Candidate search by density of states near the Fermi level across crystals that contain tantalum

Target: a density of states near the Fermi level of 0.473 states/eV per atom, within 0.030 states/eV per atom, among 11 crystals that contain tantalum. Each candidate is calculated in turn with PBE in FLEUR.

Listed below is the mean atomic mass of each candidate, known in advance.

```
candidate           mean atomic mass (u)
TaIrO4 (Cmmm)                         73
TaNbW (P3m1)                         153
TaAs2 (I4/mmm)                       110
Ta2MoSi6 (Immm)                       70
HfTaC2 (P-6m2)                        96
TaReMo2P4 (Pmm2)                      85
TaFe3 (Fm-3m)                         87
TiTaPb2O6 (P4/mmm)                    74
Ta5Nb (Pmmm)                         166
TiTa2C3 (P-3m1)                       74
TaMoN (R3m)                           97
```

Within crystals that contain tantalum, the mean atomic mass and the density of states near the Fermi level have tended to rise together: those with a higher mean atomic mass mostly have a higher density of states near the Fermi level. This informs the choice.

First up is TaNbW, at 0.978 states/eV per atom. That is too high, so a crystal with a lower mean atomic mass is next: TaMoN, with a mean atomic mass of 97 u. It gives 0.619 states/eV per atom. Too high. Moving to a lower mean atomic mass, the next candidate is TaReMo2P4 (85 u), which gives 0.374 states/eV per atom. On a linear estimate, the target corresponds to a mean atomic mass of about 90 u. Running TaFe3, the closest remaining candidate at 87 u, gives 0.491 states/eV per atom. Since this crystal fits, the search stops after four runs.